# Crystals of space group P6_3/mmc: looking for a chosen refractive index

Using PBE in VASP 6.6.1, we go through 8 crystals of space group P6_3/mmc one by one, looking for a refractive index of 2.608 within 0.060. We already have the minimum direct gap for all candidates from earlier calculations. Here they are:

\begin{tabular}{lr}
\hline
candidate & minimum direct gap (eV) \\
\hline
AlInO3 & 2.45 \\
GaBiO3 & 1.78 \\
LiBeBi & 1.31 \\
LiGaC & 1.48 \\
LiAlO2 & 3.92 \\
Mg2In2O5 & 1.62 \\
LiAlC & 1.84 \\
LiBC & 1.36 \\
\hline
\end{tabular}

Earlier results for crystals of space group P6_3/mmc show that those with a larger minimum direct gap mostly have a lower refractive index, which helps choose where to look next. First up is LiGaC, with a refractive index of 3.352. The result is too high, so the next minimum direct gap should be larger. AlInO3 has 2.45 eV. It gives 1.992. Following a straight line through the two latest results, we aim for a minimum direct gap of about 2.01 eV. That points to LiAlC (1.84 eV), which gives 3.122. No candidate left to try has a minimum direct gap between 1.84 eV and 2.45 eV, which is where the results so far and the search rule place the wanted crystal. The search therefore ends without finding it. For reference, the closest value was 3.122, for LiAlC.